We look for a crystal among 13 crystals that contain oxygen whose band gap is 3.7 eV, to within 0.2 eV. Candidates are calculated one by one with r2SCAN-L in VASP 6.6.1.

Each candidate's mean atomic mass is known in advance and appears in the table below.

```
candidate  structure  mean atomic mass (u)
SnSiO4          P6_3                  35.1
Si3SnO8           P3                  27.6
Ti2SiGeO8      I-4m2                  27.0
MgO        rock salt                  20.2
Li3PO4         I-42m                  14.5
Sc2ZnO4          R3m                  31.3
CsAlC2O6         R-3                  28.0
La2CuO4       I4/mmm                  57.9
MgSnO3          Cmcm                  38.2
TiO2           Fd-3m                  26.6
SnO2          rutile                  50.2
TiSnO4        I4_1md                  38.4
GeO2        P4_12_12                  34.9
```

The choice is guided by what earlier results show for crystals that contain oxygen: where the mean atomic mass is higher, the band gap is mostly smaller.

1. Starting with SnO2, we obtain 1.2 eV.
2. The value lies below the target. The next candidate, GeO2, has a lower mean atomic mass of 34.9 u and yields 3.6 eV.

This is the crystal we were looking for, and the search ends here.